## Strain along [001] under uniaxial stress as a control on the minimum direct gap of Sb2S3 (Pnma)

For Sb2S3 (Pnma), we search for the strain along [001] under uniaxial stress that yields a minimum direct gap of 1.633 eV within 0.002 eV, running sX-LDA calculations in VASP. The structures we use had previously been relaxed with a different method, r2SCAN+D3(BJ). Runs are available at -1.5, -0.75, 0, +0.75 and +1.5 % and at no other settings.

The first run, at 0 %, gives 1.603 eV. The value lies below the target. One run alone does not reveal the direction, so we try −1.5 % next and obtain 1.546 eV. A linear estimate places the target at about +0.79 %. Taking the nearest available setting, +0.75 %, we obtain 1.632 eV. With this result inside the tolerance, the search concludes.